### Volume per atom of ZnO (wurtzite) as a function of biaxial strain in the (0001) plane

At which biaxial strain in the (0001) plane does the volume per atom of ZnO (wurtzite) equal 12.110 Å³, within 0.020 Å³? WC calculations in SIESTA 5.4.2 are used to answer this. Runs are available at 0, +1.2, +2.4 and +3.6 % and at no intermediate or further settings.

The first calculation is done at 0 % and gives 11.892 Å³.

It is known that stretching a crystal usually gives it more volume. With the current value too low, this points to +2.4 % as the next setting. The run gave 12.099 Å³.

Since this is close enough to 12.110 Å³, the search is complete.